# Setting the biaxial strain in the (110) plane to obtain a given density for Ni5Au3 (I4/mmm)

Using EAM in LAMMPS, we determine the biaxial strain in the (110) plane at which Ni5Au3 (I4/mmm) attains a density of 14.082 g/cm³, to within 0.010 g/cm³. We compute this quantity only at -3, -2, -1 and 0 %.

At 0 %, the calculation yields 13.785 g/cm³. So far the value is too low. The known trend that stretching a crystal usually lowers its density points toward -1 %, and the run there produces 13.873 g/cm³. A straight line through the last two runs reaches the target at about -3.4 %. The nearest available setting, -3 %, gives 14.080 g/cm³. The result meets the tolerance, and no further runs are needed.